## Searching among crystals of four elements for a chosen Debye temperature

Which of 11 crystals of four elements reaches a Debye temperature of 364 K, within 10 K? To answer this, I computed the Debye temperature of one candidate at a time with PET-OMat-S in UPET. From earlier calculations, I compiled the mean nearest-neighbour distance of all candidates, as listed below.

\begin{tabular}{lrr}
\hline
candidate & structure & mean nearest-neighbour distance (Å) \\
\hline
NiIrRu2Si8 & P2/m & 2.4075 \\
TiNb2VO8 & C2/m & 2.0073 \\
FeCoNiPt & P4/mmm & 2.5139 \\
AlAgPtRh & Pmmm & 2.7183 \\
K5NaMnCl8 & Immm & 2.8407 \\
Ba2LaFeO6 & Fm-3m & 2.1772 \\
ScCuTeS & Pmm2 & 2.4703 \\
HfTiMoN3 & P3m1 & 2.1682 \\
MgTi4CoO8 & F-43m & 2.0011 \\
MnZnSn2O6 & R3 & 2.0735 \\
Ti3Ta2VN6 & Amm2 & 2.1266 \\
\hline
\end{tabular}

I chose candidates using a trend seen in earlier results for crystals of four elements: those with a larger mean nearest-neighbour distance mostly have a lower Debye temperature.

I started the search with HfTiMoN3, whose Debye temperature came out as 456 K. The result lies above the target, which calls for a larger mean nearest-neighbour distance. I took NiIrRu2Si8, at 2.4075 Å, and its calculation gave 362 K. This matches the target of 364 K within the tolerance, so the search ended here after two runs.